This search targets a volume per atom of 9.88 Å³, within 0.03 Å³, for Li4GeO4 (P-1), varying the biaxial strain in the (001) plane. All runs use PET-OMat-S in UPET. Runs can be performed at -2, -1, 0, +1 and +2 %, and at no other setting.

At +2 %, the first run yields 10.43 Å³.

It is known that stretching a crystal usually gives it more volume. As the value was too high, the search moved to 0 %, and the result was 10.14 Å³.

A straight line through the last two runs reaches the target at about -1.8 %. The nearest available setting is -2 %, which gives 9.86 Å³.

This lies within the tolerance of the target value, and the search ends here.